For WMoS4 (P-6m2), the biaxial strain in the (0001) plane is to be found at which the strain normal to the plane equals 0.5 % within 0.1 %. To this end, a series of calculations is performed in VASP 6.6.1 with PBE+D3(BJ). Runs were possible at -3, -1.5, +1.5 and +3 % only, and the discussion below is confined to these settings.

A first run is made at +1.5 %, yielding -0.5 %.

At -3 %, the calculation gives 1.0 %. This setting was selected because the preceding value was too low and because a crystal that is stretched in a plane usually gets thinner across it.

A straight line through the last two results reaches the target at about -1.5 %. The nearest available setting is -1.5 %, which gives 0.5 %.

The deviation from the target is within the tolerance. The search is accordingly complete after three runs.